Using the unnamed code with PBEsol, we search for the pressure at which the volume per atom of Al2Au (antifluorite) comes to 16.78 Å³ within 0.06 Å³. We can run calculations at 0, 2.5, 5, 7.5 and 10 GPa, and at no other settings.

The search begins at 0 GPa, with a result of 18.03 Å³. It is well established that pressure lowers the volume per atom. With the current value too high, the sensible next choice is 5 GPa, and it yields 17.33 Å³. From a linear estimate based on the last two runs, the target lies at about 8.9 GPa. Running at 10 GPa, the nearest available setting, yields 16.76 Å³. This is close enough to the target of 16.78 Å³, within the tolerance, and the search ends after three runs.